Calculations with r2SCAN in the unnamed plane-wave code are used to determine the share of Se replaced by S at which TaCu3Se4 (P-43m) attains a formation energy of -0.6131 eV/atom, to within 0.0080 eV/atom. The search is confined to the settings 0, 25, 50, 75 and 100 %, since these are the only ones at which a run can be made.

The first run, at 0 %, gives -0.5988 eV/atom.

The search began at an end of the available settings, where the result proved too high. With every remaining option on the opposite side, the natural next step was 25 %, and it produced -0.6367 eV/atom.

Although the results for 0 % and 25 %, which are neighbours among the available settings, bracket -0.6131 eV/atom, neither falls within the tolerance, and the search closes without success. The closer result belongs to 0 %, at -0.5988 eV/atom, and a linear interpolation places the target at roughly 9 %.